We want to find the share of In replaced by Al at which ScInN2 (C2/m) has a mean nearest-neighbour distance of 2.277 Å, give or take 0.008 Å. To find it, we run r2SCAN calculations in VASP. The available settings are limited to 0, 33.3, 66.7 and 100 %.

We start at 33.3 % and get 2.201 Å. Since the value is too low and one run shows no direction, we add a run at 100 %. It comes out at 2.108 Å. We went in the wrong direction, so we turn around and calculate at 0 %. The result is 2.275 Å. This is close enough to the target, and no further runs are needed.

For reference, here are all of these runs again, in the order they were carried out.

```
share replaced (%)  mean nearest-neighbour distance (Å)
33.3                                              2.201
100                                               2.108
0                                                 2.275
```